**Selecting a crystal from crystals of space group Pm that contain carbon by its minimum optical phonon frequency**

Which of 12 crystals of space group Pm that contain carbon has a minimum optical phonon frequency of 31.59 cm⁻¹, within 4.00 cm⁻¹? We calculate the minimum optical phonon frequency one candidate at a time with PET-OMat-S in UPET. For each candidate, the bulk modulus has already been calculated, and these values are collected in the following table.

```
candidate    bulk modulus (GPa)
Si3Ge2PbC2                 66.3
Ta2WCN2                   310.9
ZrSi7Ge3C5                125.0
TiSiC2                    175.6
Si5Sn2C                    78.5
Si5Ge3PbC3                 72.0
HfTa2Mo3C6                293.1
Si5Ge4Pb3C4                68.1
Ti3CrCN3                  260.0
TiTa2Nb3C6                291.6
Ta2NbCN2                  284.0
TaSi3Ge2C2                132.0
```

Since earlier results for crystals of space group Pm that contain carbon show a higher bulk modulus mostly accompanying a higher minimum optical phonon frequency, the search among them relied on this tendency. The search starts with ZrSi7Ge3C5, for which the minimum optical phonon frequency is 84.15 cm⁻¹. The value exceeds the target, so the next candidate has a lower bulk modulus. This is Si3Ge2PbC2, with 66.3 GPa, and it gives 32.39 cm⁻¹. That places it within the tolerance, and the search concludes after two runs.